**Matching a target volume per atom in ZrSnSe2S2 (C2) by varying the strain along [010] under uniaxial stress**

Which strain along [010] under uniaxial stress gives ZrSnSe2S2 (C2) a volume per atom of 33.573 Å³, within 0.006 Å³? To find out, we ran PBE calculations in VASP 6.6.1 at several settings. The available settings for this search are -3, -1.5, 0, +1.5 and +3 %, so the answer has to be taken from these alone.

Starting at 0 %, we obtain 33.509 Å³.

That result is too low. To see which direction raises it, a second run is made at -1.5 %, giving 33.558 Å³.

Since the result is closer but still short of the target, we continue to -3 %, which yields 33.573 Å³.

This lies within the tolerance, which completes the search.

The complete set of runs, in order of execution, is given in the table that follows.

```
strain (%)  volume per atom (Å³)
0                         33.509
-1.5                      33.558
-3                        33.573
```